Which of 12 crystals of space group Cmc2_1 has a density of 3.8 g/cm³, within 0.1 g/cm³? Candidates are calculated one at a time with PET-OMAD-S using UPET 0.3.1. The table below gives the known mean atomic mass of every candidate.

\begin{tabular}{lr}
\hline
candidate & mean atomic mass (u) \\
\hline
Al2GaAs3 & 58.08 \\
LiGe2N3 & 32.37 \\
MoAsP & 67.28 \\
Ag2SiSe3 & 80.12 \\
Si3GeC2 & 30.15 \\
Ga2InN3 & 49.38 \\
Cd3TeSe2 & 103.80 \\
NaSi2N3 & 20.20 \\
Mg2HgSe2S & 73.20 \\
MoP2 & 52.63 \\
LaTaO4 & 63.98 \\
Sc2GaN3 & 33.61 \\
\hline
\end{tabular}

For crystals of space group Cmc2_1, earlier data link mean atomic mass and density. A higher mean atomic mass mostly comes with a higher density. The search follows this link.

The first candidate is MoAsP. Its density comes out as 7.2 g/cm³. The result is above the target. The next candidate should have a lower mean atomic mass. That is NaSi2N3, at 20.20 u, which gives 3.2 g/cm³. From a straight line through the last two results, the mean atomic mass should be about 27.26 u. Si3GeC2, with 30.15 u, is the nearest one left. It gives 3.8 g/cm³. The search is complete after three runs. This crystal meets the target.